### Determination of the strain along [100] under uniaxial stress at which MgAl2Ga2CdO8 (Imm2) attains a given transverse strain

At what strain along [100] under uniaxial stress does the transverse strain of MgAl2Ga2CdO8 (Imm2) come to 0.33 %? A result within 0.07 % is accepted, and each run is made with CHGNet 0.3.0 in the chgnet package. It is assumed that runs are possible at -2, -1, +1 and +2 % and at no other settings.

The search is begun at +2 %, where -0.70 % is found.

It is known that a crystal that is stretched in one direction usually shrinks across it. With the current value too low, the setting is therefore moved to +1 %, and -0.34 % is obtained.

Drawing a straight line through the two most recent results places the target at about -0.9 %. The calculation is carried out at -1 %, the setting closest to this, giving 0.32 %.

The result agrees with the target within the tolerance, so the search is stopped after three runs.